Which of 11 crystals that contain tin has a volume per atom of 24.9 Å³, within 0.3 Å³? The volume per atom is calculated with PBE+D3(BJ) in VASP, one candidate at a time. The following table gives the mean atomic mass, known in advance, for all candidates:

| candidate | mean atomic mass (u) |
|---|---|
| SnS (Pnma) | 75.38 |
| SnSe2 (P-3m1) | 92.22 |
| Mg2Sn (antifluorite) | 55.77 |
| Sn3O (Cu3Au type) | 93.03 |
| Li2SnF3 (P3m1) | 31.60 |
| BaSn5 (P6/mmm) | 121.81 |
| Sn4Se3S (P2_1) | 92.98 |
| SnSe (rock salt) | 98.84 |
| Sn5Se8S2 (Cm) | 85.96 |
| SnSe2 (Amm2) | 92.22 |
| SnSe (Pnma) | 98.84 |

Among crystals that contain tin, those with a higher mean atomic mass mostly have a larger volume per atom. We use this trend to choose the next candidate.

1. We start with SnSe (Pnma), which gives 26.2 Å³.
2. Above target. We move to a lower mean atomic mass and calculate SnSe2 (P-3m1), at 92.22 u. This gives 25.6 Å³.
3. A straight line through the two latest results hits the target at a mean atomic mass of roughly 84.50 u. The best match left is Sn5Se8S2 with 85.96 u. Its value is 25.1 Å³.

This crystal is the one we were looking for. The search ends after three runs.